# Matching a target longitudinal speed of sound within crystals of space group Fdd2

Among 13 crystals of space group Fdd2, the aim is to find one whose longitudinal speed of sound is 6.63 km/s, within 0.20 km/s. Each candidate is calculated in turn with PET-OMat-S using UPET.

Earlier calculations provide the mean nearest-neighbour distance for all candidates, shown in the table.

| candidate | mean nearest-neighbour distance (Å) |
|---|---|
| Al2O3 | 1.824 |
| ZrHfN2 | 2.270 |
| MoSiGe | 2.577 |
| Ca2AlPd2 | 2.740 |
| TaNbN2 | 2.232 |
| NbVN2 | 2.113 |
| TiAlAs | 2.645 |
| WSiGe | 2.630 |
| Eu2AlPd2 | 2.791 |
| Nb3AsP2 | 2.564 |
| Au2O3 | 2.000 |
| In2O3 | 2.132 |
| Sr3As2 | 3.098 |

For crystals of space group Fdd2, earlier results suggest that the longitudinal speed of sound is mostly lower where the mean nearest-neighbour distance is larger. The choice of candidates follows this trend.

First, Sr3As2 is calculated. Its longitudinal speed of sound is 3.48 km/s. Since the value is too low, the search turns to a smaller mean nearest-neighbour distance, choosing Nb3AsP2 (2.564 Å). It gives 6.68 km/s. That matches the target of 6.63 km/s, and the search stops with this crystal.